**Matching a desired electron affinity within films with (10-11) faces**

The aim is to find, among 10 films with (10-11) faces, a crystal whose electron affinity is 4.64 eV within 0.10 eV. Each candidate is calculated in turn with HSE06 in the unnamed code.

We list the mean nearest-neighbour distance of the candidates in the table below. The values are taken from earlier calculations.

```
candidate        crystal structure    film  mean nearest-neighbour distance (Å)
ZrGe2O6(10-11)               P-31m  12.4 Å                               1.8627
SrMg2As2(10-11)              P-3m1   6.8 Å                               2.7252
SrTa2O6(10-11)               P-31m  10.4 Å                               1.9667
TiZnO3(10-11)                  R-3   8.4 Å                               1.8490
CaSnO3(10-11)                  R-3  18.2 Å                               2.0758
CoAs2O6(10-11)               P-31m   6.1 Å                               1.7929
MgGeO3(10-11)                  R-3   8.2 Å                               1.8435
GeO2(10-11)                 P3_121  10.3 Å                               1.7019
ZnGeO3(10-11)                  R-3   4.1 Å                               1.8764
Sc6TeO12(10-11)                R-3  11.8 Å                               1.9516
```

We rely on a trend found in earlier results for films with (10-11) faces. A larger mean nearest-neighbour distance there mostly comes with a smaller electron affinity. This trend informs which candidate to try.

For Sc6TeO12(10-11), the first candidate, the electron affinity is 2.45 eV. The result is below the target. A smaller mean nearest-neighbour distance is chosen next: GeO2(10-11), with 1.7019 Å, which gives 6.18 eV. A straight line through the last two results puts the target at a mean nearest-neighbour distance of about 1.8050 Å. Of the remaining candidates, CoAs2O6(10-11) comes nearest, with 1.7929 Å. It gives 4.65 eV. CoAs2O6(10-11) meets the target with 4.65 eV after three runs.